One at a time, 10 crystals of three elements are examined with PBE in SIESTA 5.4.2 to find a crystal whose volume per atom comes to 20.5 Å³, within 0.5 Å³.

As a guide, the following table gives the mean atomic mass of each crystal, already known.

| candidate | structure | mean atomic mass (u) |
|---|---|---|
| SrPd2Sb2 | P4/nmm | 109 |
| BaInAg2 | R-3m | 117 |
| Al6Cu5Rh | Pmmm | 49 |
| Sc2Si2O7 | C2/m | 23 |
| TaAl2Ni | I4/mmm | 73 |
| HfW5N6 | C2/m | 98 |
| Zr3Ag3Hg2 | Pmm2 | 125 |
| TiNbC2 | R-3m | 41 |
| Cd6AgAu | R-3m | 122 |
| ZrMoO5 | Pmn2_1 | 38 |

Among crystals of three elements, previous calculations indicate that a higher mean atomic mass usually goes with a larger volume per atom. This trend informs which candidate to examine next. The first candidate is TiNbC2, whose volume per atom comes out as 10.8 Å³. With the value below the target, HfW5N6 is chosen for its higher mean atomic mass of 98 u. Its result is 11.1 Å³. The last result lies below the target, which points to a crystal with a higher mean atomic mass. Zr3Ag3Hg2, at 125 u, produces 20.4 Å³. This is the crystal the search was meant to find, and it took three runs to reach it.